# A worked example: the density of MgHgS2 (P-4m2) as a function of the pressure

Here we want to know what pressure brings the density of MgHgS2 (P-4m2) to 5.330 g/cm³, within a tolerance of 0.020 g/cm³. Each step is a calculation with PBEsol using VASP. For this question, the allowed settings are 0, 1, 2 and 4 GPa. A run at any other setting is not possible.

To begin, a run at 0 GPa yields 5.018 g/cm³. So far the value is too low. Since pressure raises the density, the next setting should lie on the side this points to, so we try 2 GPa. It gives 5.181 g/cm³. From the last two runs, a linear estimate puts the target at roughly 3.8 GPa. We take 4 GPa, the nearest available setting, and obtain 5.331 g/cm³. Since this lies within the tolerance, no further runs are needed.